The question was at which biaxial strain in the (0001) plane the volume per atom of InAg (P-3m1) reached 22.32 Å³, within 0.02 Å³. We answered it with PBE calculations in VASP. The available settings were 0, +1, +2 and +3 %. No others could be used.

At +2 %, the first run gave 22.42 Å³.

Stretching a crystal usually gives it more volume. The value so far was too high, so this fixed the side to search. We ran +1 % and obtained 22.33 Å³.

The target was 22.32 Å³, and this result fell within the tolerance. The search ended.